Screening crystals that contain zinc for a target effective electron mass

Which of 10 crystals that contain zinc has an effective electron mass of 0.280 mₑ within 0.020 mₑ is determined by GLLB-SC calculations in GPAW, one candidate at a time. Structural relaxation preceded these calculations and was done with PBEsol. Earlier calculations provide the minimum direct gaps below for the candidates.

<table>
<tr><th>candidate</th><th>minimum direct gap (eV)</th></tr>
<tr><td>ZnF2 (P3_121)</td><td>7.43</td></tr>
<tr><td>ZnCd2F6 (Immm)</td><td>6.39</td></tr>
<tr><td>Zn3Te2Se (I-4m2)</td><td>1.89</td></tr>
<tr><td>MgZn3Se2S2 (P3m1)</td><td>3.14</td></tr>
<tr><td>ZnBeCd4Te4Se2 (P3m1)</td><td>1.04</td></tr>
<tr><td>ZnHgS2 (P-4m2)</td><td>1.47</td></tr>
<tr><td>ZnPbSeS (R3m)</td><td>2.57</td></tr>
<tr><td>BaZn2F6 (P-3m1)</td><td>7.55</td></tr>
<tr><td>ZnGeP2 (I-42d)</td><td>2.17</td></tr>
<tr><td>ZnS (zinc blende)</td><td>3.75</td></tr>
</table>

For crystals that contain zinc, earlier results show minimum direct gaps and effective electron masses rising together in most cases, and the choice of candidates follows this.

The first candidate is ZnCd2F6, with an effective electron mass of 0.465 mₑ.

This is too high, so a crystal with a smaller minimum direct gap is next: MgZn3Se2S2, at 3.14 eV. It gives 0.188 mₑ.

A linear estimate from the last two results gives a minimum direct gap of about 4.22 eV. The closest remaining candidate, ZnS at 3.75 eV, yields 0.203 mₑ.

Search outcome: none found. The rule guiding the search, together with the values obtained so far, points to a minimum direct gap from 3.75 eV to 6.39 eV. None of the remaining candidates lies in this interval. The nearest value, 0.203 mₑ, was obtained for ZnS.